Using r2SCAN in VASP 6.6.1, the formation energy was computed candidate by candidate to find, among 10 crystals of four elements, one at -2.411 eV/atom within 0.100 eV/atom. The table below gives the known mean atomic mass of each candidate.

```
candidate,mean atomic mass (u)
Na6SbPTe8 (Amm2),82.0
Li4AlGa3O8 (P1),24.5
MgBe3Ge4P8 (C2),36.9
TiTa8NbMo2 (P-1),148.4
SrCa5V4O14 (Amm2),29.8
Ta3AlCN3 (Pmm2),78.0
Cs2SrV4O12 (P4/mmm),39.4
AlIn2Sb2As (P3m1),95.8
GaInBN3 (Imm2),39.6
AlIn2AsN4 (I-4),48.4
```

Among crystals of four elements, a higher mean atomic mass had mostly gone with a higher formation energy in earlier results, and this was used to select the next candidate.

First, -0.111 eV/atom was obtained for AlIn2AsN4.

The result exceeded the target, so a candidate with a lower mean atomic mass was calculated next. For Li4AlGa3O8, with 24.5 u, the result was -2.444 eV/atom.

The search among crystals ended here, as this candidate matched the target within the tolerance.